**Searching crystals that contain aluminium for a target mean nearest-neighbour distance**

We look for a crystal with a mean nearest-neighbour distance of 2.817 Å, allowing 0.030 Å, among 16 crystals that contain aluminium. One candidate at a time is calculated with PET-OMat-S in UPET.

Each candidate's mean atomic mass is known from the start and appears in the following table.

<table>
<tr><th>candidate</th><th>structure</th><th>mean atomic mass (u)</th></tr>
<tr><td>AlInCuAuTe4</td><td>I-4</td><td>114.1</td></tr>
<tr><td>AlBP2</td><td>P1</td><td>24.9</td></tr>
<tr><td>AlWAs</td><td>I4mm</td><td>95.2</td></tr>
<tr><td>Al6CoNiRu</td><td>Imm2</td><td>42.3</td></tr>
<tr><td>Al3Ga2Sb2As3</td><td>Cm</td><td>68.9</td></tr>
<tr><td>Al4Cu4PdSn</td><td>Cm</td><td>58.7</td></tr>
<tr><td>AlN</td><td>rock salt</td><td>20.5</td></tr>
<tr><td>AlGaTl4Sb6</td><td>Pm</td><td>137.1</td></tr>
<tr><td>Al2CoPtRu2</td><td>P4mm</td><td>85.0</td></tr>
<tr><td>Al2CuO4</td><td>spinel</td><td>25.9</td></tr>
<tr><td>CeYAl4</td><td>F-43m</td><td>56.2</td></tr>
<tr><td>AlGaIn2Sb4</td><td>I-4</td><td>101.7</td></tr>
<tr><td>YAlN2</td><td>I4_1/amd</td><td>36.0</td></tr>
<tr><td>Al2Cu</td><td>CdI2 type</td><td>39.2</td></tr>
<tr><td>AlNiCu3</td><td>R3m</td><td>55.3</td></tr>
<tr><td>Al6Sn</td><td>C2/m</td><td>40.1</td></tr>
</table>

Earlier data on crystals that contain aluminium show a tendency that helps here. Those with a higher mean atomic mass mostly also have a larger mean nearest-neighbour distance, and the next candidate is chosen accordingly.

1. We begin with Al2Cu. Its mean nearest-neighbour distance comes out as 2.576 Å.
2. The value is too low. A higher mean atomic mass should help, so Al3Ga2Sb2As3 (68.9 u) is next. Its result is 2.524 Å.
3. With Al3Ga2Sb2As3 the value moved away from the target. The mean atomic mass is a useful guide but not a complete one, so we continue. Since the result lies below the target, we turn to a crystal with a higher mean atomic mass. This is AlGaIn2Sb4, at 101.7 u, and it gives 2.744 Å.
4. Joining the last two results by a straight line, the target falls at a mean atomic mass of roughly 112.6 u. Among those left, AlInCuAuTe4 with 114.1 u is nearest, and its result is 2.672 Å.
5. The result for AlInCuAuTe4 moved away from the target, against the rule of thumb, so the mean atomic mass is not all that counts. The search continues. Since the result lies below the target, we turn to a crystal with a higher mean atomic mass. This is AlGaTl4Sb6, at 137.1 u, and it gives 2.802 Å.

That is within the tolerance of the target, and this crystal is the one we wanted.